The exercise asked which of 13 crystals of space group P3m1 had a maximum zone-centre phonon frequency without LO shift of 850.95 cm⁻¹, within 20.00 cm⁻¹. The maximum zone-centre phonon frequency without LO shift was calculated with SevenNet-l3i5 in SevenNet 0.13.0, one candidate at a time.

Earlier calculations had given the mean nearest-neighbour distance for every candidate. These values are collected in the following table.

| candidate | mean nearest-neighbour distance (Å) |
|---|---|
| ZrMoCN | 2.248 |
| Zn2TeSe | 2.543 |
| ScCuTe2 | 2.666 |
| CoNiRuGe6 | 2.449 |
| CoPt2W2Si4 | 2.427 |
| VGaC2 | 1.957 |
| Ti2VCN2 | 2.103 |
| In3SbAsP | 2.667 |
| Si3CO8 | 1.505 |
| VWCN | 2.126 |
| Cd5HgSe3S3 | 2.606 |
| SiGeSn4O8 | 1.958 |
| SiSnC2 | 1.985 |

For crystals of space group P3m1, earlier results indicated that a larger mean nearest-neighbour distance mostly went with a lower maximum zone-centre phonon frequency without LO shift. We used this to choose among the candidates.

Starting with Ti2VCN2, we found a maximum zone-centre phonon frequency without LO shift of 623.44 cm⁻¹. The last value fell short of the target, so SiGeSn4O8, with its smaller mean nearest-neighbour distance of 1.958 Å, was calculated next, giving 837.00 cm⁻¹. With the value inside the tolerance around the target of 850.95 cm⁻¹, this crystal was the answer, found after two runs.